### Progress report: pressure and the change in volume per atom of Zn (hcp)

My target is a change in volume per atom of -2.1 % for Zn (hcp), with a tolerance of 0.2 %. I vary the pressure and calculate each setting with vdW-DF-cx in SIESTA 5.4.2. I have set up calculations at 2, 4, 6 and 8 GPa only. Settings between these values are not possible.

I started at 8 GPa, which gives -6.2 %. First run: extreme setting, value too low. Remaining settings lie on one side. Run at 4 GPa gives -3.4 %. On a linear estimate through the last two runs, the target lies at about 2.1 GPa. I used 2 GPa, the nearest available, and obtained -2.0 %. This is within the tolerance, so I stopped the search after three runs.